We look for a crystal with a band gap of 0.8 eV within 0.1 eV among 12 crystals that contain indium. Each candidate gets its own WC calculation in SIESTA 5.4.2. The structures come from a prior relaxation with LDA. The mean atomic mass is known beforehand for every candidate, as the table shows.

```
candidate,structure,mean atomic mass (u)
ScAlInN3,C2/m,38.1
GaIn5As5P,Pm,87.5
GaInSbAs,R3m,95.3
Cs2In2Br3F3,R3m,79.2
GaIn5As2P4,Pm,76.5
AlGa2InS6,R3,47.4
ScGa2InO6,R3,39.5
GaIn5As6,Pm,91.1
GaIn5P6,Pm,69.1
Sc2InN3,I4/mmm,41.1
ScInCu2O4,P-3m1,43.9
ScInN2,C2/m,46.9
```

Earlier results on crystals that contain indium guide the search. In that group, crystals whose mean atomic mass is higher mostly have a smaller band gap. A first calculation for GaIn5As5P yields 0.0 eV. That is too low, so we take a crystal with a lower mean atomic mass: GaIn5As2P4, with 76.5 u. It gives 0.4 eV. A straight line through the last two results places the target at a mean atomic mass of about 65.5 u. Among the remaining candidates, GaIn5P6 comes nearest, with 69.1 u, and gives 0.8 eV. That matches the target 0.8 eV within the tolerance, and the search stops at this crystal after three runs.